Here the task is to find which share of Ta replaced by Bi gives Ta2O5 (Cmmm) a gap between filled and empty levels of 4.435 eV, within 0.030 eV, and HISS+SOC calculations in the unnamed plane-wave code do the work. We're limited here, because the only settings available for a run are 0, 8.33, 12.5 and 25 %.

We start at 8.33 %, which gives 4.372 eV. The value falls short, and with only one point we don't know which way to go. A second run at 12.5 % gives 3.879 eV. Since the value moved away from the target, we go to the other side, at 0 %, and the result is 4.450 eV. That is close enough, and with three runs made the search is finished.